**Finding a crystal with a set work function among films with (100) faces**

This section searches 13 films with (100) faces for a work function of 4.44 eV, within 0.04 eV. Each candidate is calculated in turn with PBEsol in VASP.

For each candidate, the mean nearest-neighbour distance is already known from previous calculations. The table collects these values.

| candidate | crystal structure | film | mean nearest-neighbour distance (Å) |
|---|---|---|---|
| TaW(100) | C2/m | 6.4 Å | 2.6592 |
| InSn(100) | C2/m | 10.8 Å | 3.2265 |
| ZrFe2Si2(100) | I4/mmm | 7.6 Å | 2.3438 |
| Pt3Si2Ge(100) | – | 8 Å, Ge at the surface | 2.4306 |
| Li10Mg2Cd5Ag3(100) | – | 11 Å, Mg at the surface | 2.7229 |
| Ca2Au2Pb(100) | P4/mbm | 4.0 Å | 2.9426 |
| WMoSi4(100) | Cmmm | 4.5 Å | 2.5179 |
| Al2CoCu(100) | Pmn2_1 | 4.1 Å | 2.3865 |
| TaCrO4(100) | Cmmm | 9.7 Å | 1.9096 |
| Th2Co3NiAs4(100) | – | 8 Å, Ni at the surface | 2.4193 |
| Pd2W5Si5Ge3(100) | – | 8 Å, Pd at the surface | 2.5785 |
| SnBi(100) | I-4m2 | 15.5 Å | 3.1202 |
| HgTe(100) | I-4m2 | 14.7 Å | 2.9822 |

For films with (100) faces, earlier results link mean nearest-neighbour distance and work function. A higher value of one mostly comes with a lower value of the other. The choice of candidates follows this. A first calculation for Th2Co3NiAs4(100) yields a work function of 4.15 eV. The value is below the target. The next candidate should have a smaller mean nearest-neighbour distance. ZrFe2Si2(100) has 2.3438 Å, and it gives 4.68 eV. This is above the target. The next crystal is Al2CoCu(100), whose mean nearest-neighbour distance of 2.3865 Å is larger. It gives 4.62 eV. The mean nearest-neighbour distance of the wanted crystal is expected between 2.3865 Å and 2.4193 Å. This follows from the results so far and the rule used in the search. No untried candidate falls between these values. The search closes after three runs. The nearest result is that of Al2CoCu(100), at 4.62 eV.